Finding the pressure that gives Ru3Mo3P2 (Pm) the wanted volume per atom

We want to find the pressure at which Ru3Mo3P2 (Pm) has a volume per atom of 13.92 Å³, within 0.02 Å³. The runs are done with PET-MAD-S 1.6 in UPET 0.3.1. Keep in mind that calculations are available only at 0, 2, 4 and 6 GPa, so the answer has to be one of these settings.

At 0 GPa, the first calculation yields 14.26 Å³. So far the result is too high. Recall that pressure lowers the volume per atom. Following that, we try 4 GPa next and obtain 14.03 Å³. The linear estimate through the last two runs is about 5.9 GPa. At 6 GPa, the nearest setting available, the result is 13.92 Å³. This meets the target of 13.92 Å³ within the tolerance, so no further runs are needed.